Target: a minimum direct gap of 0.7 eV within 0.1 eV, among 11 crystals that contain aluminium. Each candidate is calculated in turn with PBE+D4 in VASP. Geometries come from a relaxation with PBEsol. Candidates and their known mean atomic mass:

```
candidate  structure  mean atomic mass (u)
MgAl4HgO8      F-43m                    33
GaAlAs2         P3m1                    62
AlBBiAs          R3m                    80
AlInO3      P6_3/mmc                    38
AlBiO3      P6_3/mmc                    57
AlIn5AsP5       P3m1                    69
LaAl2BiO6        R32                    50
Al3GaP4        P-43m                    34
LuAlO3      P6_3/mmc                    50
Al2GaInO6         Cm                    33
AlN        rock salt                    20
```

In earlier results for crystals that contain aluminium, mean atomic masses and minimum direct gaps mostly move in opposite directions: a higher mean atomic mass usually means a smaller minimum direct gap. This guides the choice.

1. For LaAl2BiO6, the first candidate, minimum direct gap is 2.9 eV.
2. Above the target, so a higher mean atomic mass is tried next. AlBBiAs, at 80 u, gives 0.3 eV.
3. By a straight line through the last two results, the target lies near a mean atomic mass of 75 u. AlIn5AsP5, at 69 u, comes nearest and gives 0.5 eV.
4. Linear estimate for mean atomic mass: about 58 u. Next AlBiO3, the nearest remaining at 57 u: 1.6 eV.
5. A straight line through the last two results gives a mean atomic mass of about 67 u. The nearest candidate left, GaAlAs2 with 62 u, gives 0.7 eV.

Match found after five runs: this crystal meets 0.7 eV within tolerance.